### Progress on adjusting biaxial strain in the (0001) plane to bring the band gap of TiO2 (P3_221) to a target value

We want to find the biaxial strain in the (0001) plane at which the band gap of TiO2 (P3_221) comes to 3.25 eV, to within 0.01 eV, using PBE calculations in VASP. The available settings are 0, +0.8, +1.6 and +2.4 %, and any answer must come from this list.

The first run, at +1.6 %, gives 3.30 eV. That is too high, and one run does not tell us which way to go, so we made a second run at +2.4 %. It gives 3.25 eV. This result is inside the tolerance, so the search is complete.